Among 11 films with (010) faces that contain oxygen, we look for an electron affinity of 4.49 eV, within 0.10 eV, and run SCAN in VASP on one candidate at a time. We take the crystal structures as relaxed with PBEsol and do not relax them again. Each candidate already has a calculated band gap, shown in the table.

| candidate | crystal structure | film | band gap (eV) |
|---|---|---|---|
| CdGeSnO4(010) | – | 10 Å, Ge at the surface | 1.8 |
| CdPbO2(010) | P2_1/m | 8.0 Å | 2.4 |
| Ta2O5(010) | Cmmm | 13.0 Å | 1.3 |
| SiGeSn2O8(010) | Cmm2 | 9.6 Å | 1.1 |
| HfSiO4(010) | Cmmm | 13.0 Å | 2.0 |
| HfO2(010) | P2_1/c | 10.3 Å | 2.2 |
| GeSnO4(010) | P2_1/c | 9.3 Å | 2.2 |
| TiO2(010) | P2_1/c | 7.3 Å | 2.3 |
| PbSO3(010) | P2_1/m | 10.6 Å | 3.4 |
| ZrHfO4(010) | Pc | 10.1 Å | 3.9 |
| KIO3(010) | P2_1/m | 12.7 Å | 3.7 |

The search draws on earlier results for films with (010) faces that contain oxygen, in which the electron affinity is mostly smaller where the band gap is larger.

We begin with ZrHfO4(010), which gives 3.54 eV. Since the value lies below the target, we choose a smaller band gap and calculate PbSO3(010) (3.4 eV), which gives 3.06 eV. With PbSO3(010), the value moves away from the target despite the rule of thumb. The band gap is thus not the only factor, and we go on. Since the value lies below the target, we choose a smaller band gap and calculate CdPbO2(010) (2.4 eV), which gives 2.99 eV. CdPbO2(010) breaks the rule of thumb, since its result moves away from the target. Other factors besides the band gap matter, so the search continues. Since the value lies below the target, we choose a smaller band gap and calculate Ta2O5(010) (1.3 eV), which gives 4.64 eV. Too high. The next candidate, CdGeSnO4(010), has a larger band gap (1.8 eV) and yields 4.48 eV. This crystal is the one the search looks for, so it ends here.